In this example we search for a value of the pressure. At that value, the band gap of K2TaNbO6 (P4/mmm) should be 1.571 eV, give or take 0.006 eV. We use LDA in SIESTA for every run. Keep in mind that only a few settings are available. They are 0, 5, 10 and 15 GPa.

We begin at 0 GPa. The first run gives 1.487 eV. A result that is too low at the outermost setting leaves only one direction open. The subsequent run therefore used 5 GPa, for which the value was 1.529 eV.

A linear estimate from the last two runs points to about 10.0 GPa. We cannot use that exact value. The closest setting is 10 GPa, and it gives 1.568 eV. This value lies within the tolerance. The search ends after three runs.